### Searching crystals that contain lead for a target effective hole mass

Which of 12 crystals that contain lead has an effective hole mass of 0.80 mₑ, within 0.06 mₑ? We calculate the effective hole mass one candidate at a time with PBE in SIESTA. From earlier calculations, the band gap is already known for every candidate:

| candidate | band gap (eV) |
|---|---|
| SrPbS2O8 (Pmc2_1) | 4.2 |
| HgPbTe2 (R3m) | 0.5 |
| Hg2Pb2SeS3 (R3m) | 0.7 |
| SnPb6Te6Se (R3m) | 0.7 |
| Mg3Sn2PbSe3S3 (Cm) | 0.7 |
| PbSe2O5 (P2_1/c) | 2.4 |
| ZrSn2Pb3O9 (Cmm2) | 2.0 |
| Ti2Pb3O7 (I4/mmm) | 1.6 |
| HgPbSeS (P3m1) | 0.7 |
| NbPb2SbO6 (Amm2) | 1.6 |
| TaPb2BiO6 (Amm2) | 1.7 |
| Ti2SnPbO6 (R-3) | 2.1 |

To pick the next candidate, it helps that in earlier results for crystals that contain lead, those with a larger band gap mostly had a larger effective hole mass.

The search begins with Ti2SnPbO6. Its effective hole mass is 1.98 mₑ. The result is too high, so the next band gap should be smaller. Hg2Pb2SeS3 has 0.7 eV. It gives 0.67 mₑ. Too low a value calls for a larger band gap. The candidate Ti2Pb3O7, with 1.6 eV, is calculated next and gives 0.49 mₑ. The result for Ti2Pb3O7 moved away from the target, against the rule of thumb, so the band gap is clearly not all that counts. We carry on with the search. To raise the result, a crystal with a larger band gap is chosen, namely ZrSn2Pb3O9 at 2.0 eV, and it yields 0.83 mₑ. So this is the one, and no further candidates need checking.